## The formation energy across crystals that contain cobalt and the search for a desired value

Calculations with Quantum ESPRESSO 7.5, using PBEsol, are performed candidate by candidate in order to find which of 11 crystals that contain cobalt has a formation energy of -0.513 eV/atom, within 0.070 eV/atom.

For each candidate the mean nearest-neighbour distance has been computed before, and the results are set out here.

| candidate | structure | mean nearest-neighbour distance (Å) |
|---|---|---|
| CoNiSi | P6_3/mmc | 2.295 |
| FeCoNi | P3m1 | 2.460 |
| CoCu2SnSe4 | I-42m | 2.369 |
| Co2GeSeS2 | P2_1 | 2.239 |
| Li2TaCo3O8 | R-3m | 1.905 |
| Na2GaCoO4 | C2/m | 2.046 |
| Co7W3Mo3 | R3m | 2.459 |
| La2ZrCoO6 | P4/mmm | 2.083 |
| FeCo2NiB4 | Pm | 1.947 |
| SrCoCO2 | P4/mmm | 2.038 |
| TaCoAgRu | Pmmm | 2.639 |

Among crystals that contain cobalt, a larger mean nearest-neighbour distance has generally gone together with a higher formation energy in earlier results. The search makes use of this.

The calculation for SrCoCO2, the first candidate, yields -0.697 eV/atom.

The next candidate, La2ZrCoO6, has a larger mean nearest-neighbour distance, namely 2.083 Å, since the last result was too low. Its value is -2.853 eV/atom.

That La2ZrCoO6 moves the result away from the target indicates that the mean nearest-neighbour distance is only a partial guide. The search is continued. The next candidate, TaCoAgRu, has a larger mean nearest-neighbour distance, namely 2.639 Å, since the last result was too low. Its value is 0.062 eV/atom.

Joining the last two results by a straight line suggests a mean nearest-neighbour distance near 2.529 Å. Among those left, FeCoNi (2.460 Å) is the nearest and gives 0.031 eV/atom.

The next candidate, CoNiSi, has a smaller mean nearest-neighbour distance, namely 2.295 Å, since the last result was too high. Its value is -0.499 eV/atom.

This crystal therefore meets the requirement, and the search is complete.